**Basal-plane Drude plasma energy of WC (WC type) as a function of strain along [0001] under uniaxial stress**

Calculations with PBEsol in the unnamed code are used to identify the strain along [0001] under uniaxial stress that brings the basal-plane Drude plasma energy of WC (WC type) to 3.071 eV, within 0.050 eV. For this purpose, computations are limited to the values -2.4, -1.2, 0, +1.2 and +2.4 %.

A first calculation is carried out at 0 % and returns 3.353 eV. This value is too high, and a single run does not indicate in which direction to proceed. A second run is therefore made at +1.2 %, giving 3.065 eV. The result is therefore close enough to the target of 3.071 eV, and the search ends after two runs. An interpolation between the runs indicates that exactly 3.071 eV corresponds to about +1.17 %.